The aim here is to find which of 9 point defects in crystals that contain arsenic has a maximum gap near the Fermi level of 2.868 eV within 0.030 eV, calculating the maximum gap near the Fermi level with PBE+D3(BJ) in GPAW for one candidate at a time. Known from earlier work, the distance to the site's neighbours of each candidate appears in the table below.

| candidate | crystal structure | defect | mean distance to neighbours (Å) |
|---|---|---|---|
| As2Se3 | C2/m | S-doped, cell of 30 atoms | 2.507 |
| As2S3 | C2/m | Si-doped, cell of 30 atoms | 2.337 |
| Al3Sb2As | P3m1 | 25% Si | 2.488 |
| SbAsF6 | Pm | Ge-doped, cell of 32 atoms | 1.811 |
| TiAsCl | P3m1 | Sc-doped, −1% biaxial strain in the (0001) plane, cell of 27 atoms | 2.582 |
| As4P3Cl3 | Pc | S-doped, cell of 40 atoms | 2.523 |
| AlAsSe2S2 | P-4 | Ge-doped, cell of 24 atoms | 2.321 |
| AlInAsP | Pmm2 | 25% S | 2.541 |
| Al2AsP | P-4m2 | Te-doped, cell of 32 atoms | 2.687 |

Since earlier results for point defects in crystals that contain arsenic mostly pair a larger distance to the site's neighbours with a smaller maximum gap near the Fermi level, candidates were chosen with this in mind. Te-doped Al2AsP is taken first, and its maximum gap near the Fermi level comes to 0.998 eV. As the result falls short of the target, Ge-doped AlAsSe2S2, with a smaller distance to the site's neighbours of 2.321 Å, is calculated next and gives 1.060 eV. To raise the value, the search moves to a smaller distance to the site's neighbours and takes Ge-doped SbAsF6 (1.811 Å), which gives 2.861 eV. The value is close enough to 2.868 eV to identify this crystal as the one sought, after three runs.